Step by step: choosing the strain along [001] under uniaxial stress for a wanted density in BaTiO3 (cubic perovskite)

Our goal was a density of 6.05 g/cm³, within 0.01 g/cm³, for BaTiO3 (cubic perovskite). The question was which strain along [001] under uniaxial stress gave this, and we found out by calculation with PET-MAD-S 1.6 in UPET 0.3.1. We could only run calculations at 0, +1.5, +3 and +4.5 %, so we limited the search to these settings.

We started at +4.5 % and got 5.94 g/cm³. At this point the value was too low. We knew that stretching a crystal usually lowers its density, so we chose +1.5 % as the next setting, on the side that this pointed to. It gave 6.03 g/cm³. We had moved the right way but not far enough. The next run, further on at 0 %, gave 6.08 g/cm³. The search ended without a setting that worked. The target of 6.05 g/cm³ lay between the results for 0 % and +1.5 %, which were neighbours among the available settings, but neither result was within the tolerance. The closer one was +1.5 %, with 6.03 g/cm³. A straight line between the two results reached the target at about +0.9 %.